Biaxial strain in the (0001) plane as a handle on the maximum zone-centre phonon frequency without LO shift of HfSe2 (CdI2 type)

Using PBE+D3(BJ) in GPAW, we vary the biaxial strain in the (0001) plane for HfSe2 (CdI2 type) until its maximum zone-centre phonon frequency without LO shift comes to 213.01 cm⁻¹, within 1.00 cm⁻¹. Runs are possible only at the following settings: 0, +1, +2 and +3 %.

We start at +3 % and obtain 204.72 cm⁻¹. An extreme setting was used first, and the result was too low. The remaining candidates all lie on one side of it. Next is +2 %, with a result of 209.99 cm⁻¹. From the last two runs, a linear estimate places the target at about +1.4 %. At +1 %, the nearest available setting, we obtain 215.17 cm⁻¹. No setting meets the target of 213.01 cm⁻¹. The neighbouring settings +1 % and +2 % give results on either side of it, but neither falls within the tolerance. The closer one is +1 %, with 215.17 cm⁻¹. A straight line between the two results reaches the target at about +1.4 %.